Here the share of P replaced by N serves as the setting to be tuned. The goal is a mean nearest-neighbour distance of 2.1195 Å for GaP (zinc blende), within 0.0200 Å, as calculated with PBE in VASP. Runs could be carried out at 0, 25, 50, 75 and 100 % and at no other setting.

The initial setting is 0 %. It gives 2.3840 Å.

The first run was made at an extreme setting. Its result was too high. This left only the settings on one side as candidates. The next choice was 25 %, which gave 2.1853 Å.

The direction was correct, but the step was too short. At 75 %, the result is 2.0571 Å.

A linear estimate puts the target at roughly 51 %. The nearest setting, 50 %, gives 2.1278 Å.

The result meets the target of 2.1195 Å within the tolerance. No further run is needed, and the search ends after four runs.